Which strain along [001] under uniaxial stress gives BaO2 (I4/mmm) the wanted volume per atom

The aim was to find the strain along [001] under uniaxial stress at which the volume per atom of BaO2 (I4/mmm) reached 16.37 Å³, within 0.02 Å³. Calculations with r2SCAN in VASP were used. Runs were possible only at -3, -2, -1 and 0 %.

A first calculation at 0 % returned 16.59 Å³.

It is known that stretching a crystal usually gives it more volume. Because the current value was too high, -2 % was chosen next. It gave 16.37 Å³. This was within the tolerance, and the search for 16.37 Å³ ended after two runs.